Finding the biaxial strain in the (0001) plane that gives HfWN2 (P-6) a chosen density

We want to find the biaxial strain in the (0001) plane at which HfWN2 (P-6) has a density of 14.01 g/cm³, give or take 0.03 g/cm³. To do so, we run calculations with r2SCAN in VASP. The calculations can only be carried out at a fixed set of settings, namely 0, +0.75, +1.5 and +2.25 %.

At 0 %, the starting point, the result is 14.08 g/cm³. The value so far is too high. Since stretching a crystal usually lowers its density, the next setting to try is +0.75 %, on the side this points to. It gives 13.92 g/cm³. Two adjacent settings, 0 % and +0.75 %, produce results on opposite sides of 14.01 g/cm³, but both are too far from it to count. The search therefore finds no suitable setting. The closest result belongs to 0 %, at 14.08 g/cm³, and linear interpolation between the two puts the target near +0.33 %.